**Strain along [0001] under uniaxial stress as a control on the mean nearest-neighbour distance of HfTiCN (R3m)**

We ask at which strain along [0001] under uniaxial stress the mean nearest-neighbour distance of HfTiCN (R3m) reaches 2.181 Å, within 0.001 Å, and answer with PET-OMAD-S calculations in UPET 0.3.1. Here the calculation accepts only a few settings, namely -1.5, 0, +1.5 and +3 %.

Our first setting is +3 %. It gives 2.196 Å. So far the result is too high. We know that stretching a crystal usually moves its atoms apart. This points us to +1.5 %, and the run there gives 2.191 Å.

A straight line through the last two runs reaches the target at about −1.5 %. The nearest available setting is −1.5 %, which gives 2.181 Å. That value lies close enough to the target, 2.181 Å, and we stop after three runs.